A series of r2SCAN calculations in the unnamed plane-wave code was undertaken to establish the share of P replaced by Sb at which the lattice parameter c of ZnGeP2 (I-42d) lies within 0.07 Å of 11.07 Å. It should be noted that results can be obtained only at 0, 25, 50, 75 and 100 %.

The initial run was made at 100 % and produced 12.16 Å. The first run used the setting at one end of the range, and its value came out too high. That leaves only the settings on one side, so 75 % is tried next. It gives 11.77 Å. A linear estimate from the last two results places the target at about 30 %. The run was made at 25 %, the closest setting available, and yielded 11.06 Å. The search is therefore complete, having required three runs in total.

The runs described above are listed below in the order in which they were carried out.

| share replaced (%) | c (Å) |
|---|---|
| 100 | 12.16 |
| 75 | 11.77 |
| 25 | 11.06 |